The aim of this search is to find the biaxial strain in the (001) plane at which the mean nearest-neighbour distance of YIn3 (Cu3Au type) reaches 3.2318 Å, within 0.0010 Å. Each run is a PBEsol calculation in the unnamed code. Runs are available only at the following settings: -0.5, 0, +0.5 and +1 %.

The first run, at 0 %, gives 3.2283 Å.
A result that is too low can be corrected with a known relation, namely that stretching a crystal usually moves its atoms apart. Following it, the search continues at +1 %, which gives 3.2344 Å.
A straight line through the last two runs reaches the target at about +0.57 %. The nearest available setting is +0.5 %, which gives 3.2313 Å.
This result is within the tolerance, so the search ends here.